Finding the pressure at which CdTe (zinc blende) reached the minimum direct gap we wanted

The question was at which pressure the minimum direct gap of CdTe (zinc blende) would reach 0.716 eV, within 0.010 eV, and we answered it with PBEsol calculations in VASP 6.6.1. Only the settings 0, 1, 2 and 4 GPa are admissible for the calculations.

To begin with we ran at 0 GPa, and the result was 0.646 eV. That first run, at the outermost setting, gave a value that was too low. Nothing lay past it, so we went the other way to 2 GPa, and the result was 0.775 eV. We drew a straight line through the last two points, which hit the target near 1.1 GPa. We ran at 1 GPa, the closest setting we had, and got 0.713 eV. That landed within the tolerance, which ended the search.